Maximum zone-centre phonon frequency without LO shift of TiSi (Cmmm) as a function of pressure

Task: find the pressure that brings the maximum zone-centre phonon frequency without LO shift of TiSi (Cmmm) to 385.42 cm⁻¹ (tolerance 1.00 cm⁻¹). Method: PET-OMat-S, program: UPET. Admissible settings: 0, 2.5, 5 and 7.5 GPa. No intermediate values can be computed.

At 0 GPa, the first run yields 368.42 cm⁻¹. The first run, made at the end of the available range, gave too low a value. This leaves the settings on one side only. Of these, 5 GPa is next, and it yields 385.41 cm⁻¹. The result lies within the tolerance, and the search stops here, after two runs.